## Target Debye temperature within a set of crystals that contain nitrogen

Which of 17 crystals that contain nitrogen has a Debye temperature of 282 K, within 20 K? To answer this, candidates are calculated one after another using PET-OMAD-S in UPET.

The candidates and their volume per atom, as obtained in earlier calculations, are tabulated below.

```
candidate     structure  volume per atom (Å³)
In6PN5             P31m                16.871
In5AsP2N2            Cm                21.367
HfSi2Ge2SnN8         P1                11.664
YScIn2N4             Cm                12.657
SnN3               R-3m                10.730
Y2InN3           I4/mmm                13.789
In2PN              P3m1                20.177
Al2GaAs2N          Imm2                18.099
Ga3AlN4            P3m1                11.156
YSc5N6             P2/m                11.673
ScGaN2             R-3m                10.279
Zr2Hf2CN3            Cm                11.798
AlIn5As2N4           Cm                18.244
ScAl2InN4          P4mm                10.272
ScAl2GaN4          P2/m                 9.313
Hf2Nb3N5           R-3m                10.822
Zr2Hf2N3            R3m                13.227
```

For crystals that contain nitrogen, previous results indicate that the Debye temperature is mostly lower where the volume per atom is larger, and the search makes use of this.

A first calculation, for ScAl2GaN4, returns 867 K. Since the result is above the target, In5AsP2N2 is chosen next for its larger volume per atom of 21.367 Å³. Its result is 294 K. That matches the target of 282 K to within tolerance, so this crystal is the one sought, found after two runs.